Among 13 films with (010) faces that contain silicon, a crystal with a density of states near the Fermi level of 0.41 states/eV per atom, within 0.03 states/eV per atom, is sought. Candidates are calculated one after another with PBE, using the unnamed plane-wave code.

For each candidate, the mean nearest-neighbour distance has already been calculated. The values are as follows.

| candidate | crystal structure | film | mean nearest-neighbour distance (Å) |
|---|---|---|---|
| TiNbSiGe(010) | Cm | 7.2 Å | 2.60 |
| TiSi(010) | Pnma | 3.6 Å | 2.49 |
| Ni2PdIrSi4(010) | – | 12 Å, Pd at the surface | 2.35 |
| TiVSi4(010) | Amm2 | 5.2 Å | 2.48 |
| Ni2Pd2PtSi2Ge(010) | – | 12 Å, Pt at the surface | 2.37 |
| PdPtSiGe(010) | Pmc2_1 | 12.3 Å | 2.43 |
| WMoSi2Ge2(010) | Amm2 | 4.6 Å | 2.55 |
| WMoSi3Ge(010) | Amm2 | 4.6 Å | 2.55 |
| Ti2SiGe(010) | C2/m | 3.7 Å | 2.63 |
| Pd2W10Si15Ge3(010) | – | 12 Å, Pd at the surface | 2.57 |
| ZrWSi2(010) | Pmc2_1 | 15.0 Å | 2.53 |
| Si5GeC2(010) | Cm | 10.6 Å | 1.91 |
| WSiGe(010) | Pmmn | 4.0 Å | 2.58 |

Earlier results for films with (010) faces that contain silicon show that those with a larger mean nearest-neighbour distance mostly have a higher density of states near the Fermi level. This guides the choice of candidates. Beginning with Si5GeC2(010), the calculation yields a density of states near the Fermi level of 0.21 states/eV per atom. Because the result lies below the target, the choice falls on a crystal with a larger mean nearest-neighbour distance, namely Ni2PdIrSi4(010) (2.35 Å). The calculated value is 0.41 states/eV per atom. The result matches the target of 0.41 states/eV per atom within the tolerance, so this crystal is the one sought, found after two runs.